Which of 13 crystals of space group Pnma that contain oxygen has a minimum direct gap of 4.129 eV, within 0.200 eV? The minimum direct gap is calculated with PBE in VASP 6.6.1, one candidate at a time.

The mean atomic mass of each candidate is already known:

\begin{tabular}{lr}
\hline
candidate & mean atomic mass (u) \\
\hline
TiSO5 & 23 \\
WPb2O5 & 85 \\
NaTaO3 & 50 \\
VCdAgO4 & 48 \\
BaCO3 & 39 \\
CrHO2 & 21 \\
ScGaO3 & 33 \\
MgSiO3 & 20 \\
GaHO2 & 26 \\
CdSnO3 & 56 \\
Li2HClO & 13 \\
MgTiO3 & 24 \\
BeAl2O4 & 18 \\
\hline
\end{tabular}

The choice is guided by earlier results for crystals of space group Pnma that contain oxygen: where the mean atomic mass is higher, the minimum direct gap is mostly smaller.

Starting with MgSiO3 gives 5.535 eV.

Since the value is too high, the search moves to a higher mean atomic mass: ScGaO3 (33 u), giving 4.027 eV.

This crystal meets the target 4.129 eV within the tolerance and ends the search after two runs.